The question is at which pressure the band gap of In4SiO8 (C2/m) reaches 3.089 eV, within 0.020 eV. Calculations with mBJ in VASP answer it. These calculations start from structures relaxed with r2SCAN. The permitted settings are 0, 4, 8, 12 and 16 GPa. Runs at other settings are not possible.

Starting at 16 GPa gives a value of 3.573 eV.

The opening run used the extreme setting at one end. Its value lay above the target. The remaining candidates all lie on one side of it. Of these, 8 GPa comes next. It yields 3.338 eV.

A straight line through the last two runs reaches the target at about -0.5 GPa. The nearest available setting is 0 GPa. It gives 3.096 eV.

This is close enough to the target. No further runs are needed.

All runs described above appear in the following table. They are given in the order of execution.

| pressure (GPa) | band gap (eV) |
|---|---|
| 16 | 3.573 |
| 8 | 3.338 |
| 0 | 3.096 |